This search looks for the biaxial strain in the (0001) plane that brings the strain normal to the plane of Pb2SeS (R-3m) to 1.286 %. A deviation of up to 0.200 % is accepted. All runs use PET-MAD-S 1.6 in UPET. The set of possible settings was limited to -1.5, -0.75, +0.75 and +1.5 %.

A first calculation at −0.75 % returns 0.883 %. The result so far is too low. It is known that a crystal that is stretched in a plane usually gets thinner across it. The next run therefore uses −1.5 %. It gives 1.763 %. The settings −1.5 % and −0.75 % are neighbours, and their results bracket the target of 1.286 %. Both results miss the tolerance. The closest result, 0.883 %, comes from −0.75 %. Interpolating linearly between the two gives an estimate of about −1.09 %.